Question: which of the 12 films with (11-20) faces that contain oxygen reaches an electron affinity of 3.67 eV, within 0.10 eV? It is answered by calculating one candidate at a time with PBEsol in GPAW.

Given data: the band gap of every candidate, taken from earlier calculations.

| candidate | crystal structure | film | band gap (eV) |
|---|---|---|---|
| HfTeO(11-20) | P3m1 | 7.1 Å | 1.5 |
| CdO(11-20) | wurtzite | 5.5 Å | 0.9 |
| ZnSiO3(11-20) | R3m | 7.8 Å | 2.8 |
| BaMgC2O6(11-20) | R-3m | 5.0 Å | 4.0 |
| AlAgO2(11-20) | R-3m | 5.8 Å | 1.5 |
| AlCoO3(11-20) | R-3 | 9.6 Å | 0.2 |
| TiZnO3(11-20) | R-3 | 10.1 Å | 2.6 |
| Zn3CdO4(11-20) | P3m1 | 8.2 Å | 0.9 |
| KScO2(11-20) | R-3m | 4.8 Å | 2.3 |
| Mg3Zn5Sn2O10(11-20) | – | 8 Å, Sn at the surface | 1.8 |
| ZrZnO3(11-20) | R3c | 10.6 Å | 3.1 |
| LaCuO2(11-20) | R-3m | 5.7 Å | 1.7 |

Guide for the choice: in earlier results for films with (11-20) faces that contain oxygen, the electron affinity is mostly smaller where the band gap is larger. Starting with BaMgC2O6(11-20), the result is 2.44 eV. The result lies below the target, so ZrZnO3(11-20), whose band gap is smaller at 3.1 eV, is tried. It gives 3.72 eV. That matches the target of 3.67 eV, and the search stops after two runs.